Which of 13 crystals of three elements has a shear modulus of 51.17 GPa, within 3.00 GPa? Candidates are calculated one after another with PET-MAD-S 1.6 in UPET. The mean nearest-neighbour distance of each candidate is known from earlier calculations and is listed below.

| candidate | mean nearest-neighbour distance (Å) |
|---|---|
| Al3GaF12 (Im-3m) | 1.7995 |
| Ag3Au2Pd3 (P4mm) | 2.8234 |
| Ga4As3P (P-43m) | 2.4129 |
| BaCaSi4 (C222_1) | 2.6563 |
| In4N3F3 (C2) | 2.1578 |
| Ti2GaC (R-3m) | 2.2875 |
| ZnPb2Te3 (I4/mmm) | 2.8995 |
| TaMo2N3 (P-3m1) | 2.1910 |
| AlInTe2 (R-3m) | 2.9679 |
| Ba2Se3S (P1) | 2.6407 |
| Ga7Sb3P4 (Cm) | 2.4214 |
| KTlI2 (P-3m1) | 3.5342 |
| GaPd2Sb (Pmn2_1) | 2.5872 |

Among crystals of three elements, a larger mean nearest-neighbour distance has mostly been found together with a lower shear modulus in earlier calculations, and the search is guided accordingly.

ZnPb2Te3 is calculated first, giving 15.97 GPa. The result is too low. GaPd2Sb, whose mean nearest-neighbour distance is smaller at 2.5872 Å, follows and gives 37.42 GPa. A straight line through the last two points meets the target at a mean nearest-neighbour distance of about 2.3870 Å. The nearest remaining crystal is Ga4As3P (2.4129 Å), which gives 42.43 GPa. A straight line through the last two results puts the target at a mean nearest-neighbour distance of about 2.1088 Å. In4N3F3 comes nearest among those left (2.1578 Å) and gives 50.22 GPa. This crystal is therefore the one that was sought, and the search ends.